Using PBE in VASP, we looked for the biaxial strain in the (001) plane at which the density of MgS (rock salt) equals 2.514 g/cm³ to within 0.008 g/cm³. The settings open to us are -1.5, 0, +1.5 and +3 %, and no runs are possible in between.

A first run at 0 % comes out at 2.627 g/cm³. Our current value is too high. Physics points the way here: stretching a crystal usually lowers its density. Following that, we moved to +3 % and obtained 2.518 g/cm³. The result is within the tolerance, which completes the search after two runs.